Here we look for a crystal among 11 crystals of space group P4mm with an effective electron mass of 0.579 mₑ, within 0.020 mₑ, calculating the effective electron mass with PBEsol in VASP 6.6.1 candidate by candidate.

From earlier calculations, the candidates have the following values of minimum direct gap.

| candidate | minimum direct gap (eV) |
|---|---|
| SrHfO3 | 3.98 |
| HfGeO3 | 2.38 |
| CaZrPb2O6 | 1.70 |
| Sr2H2BrCl | 3.67 |
| CaHfPb2O6 | 1.76 |
| Mg2Ag2CS | 0.35 |
| TiGe2SnO6 | 2.43 |
| K2Ag2TeSe | 0.51 |
| Ca6As2Br3Cl3 | 1.56 |
| SrHfS3 | 1.14 |
| CaTiPb2O6 | 1.78 |

The choice here is guided by earlier results for crystals of space group P4mm, where a larger minimum direct gap has mostly come with a larger effective electron mass.

The first crystal calculated is Ca6As2Br3Cl3. Its effective electron mass is 0.397 mₑ.

That is below the target. Next comes TiGe2SnO6, with a larger minimum direct gap of 2.43 eV, and it gives 0.474 mₑ.

A linear estimate from the last two results points to a minimum direct gap of about 3.62 eV. Sr2H2BrCl, at 3.67 eV, is the nearest of those left, and its result is 0.522 mₑ.

The value falls short, so the search turns to SrHfO3, whose minimum direct gap is larger at 3.98 eV. Its result is 0.571 mₑ.

This is the crystal that was being looked for, so the search ends here.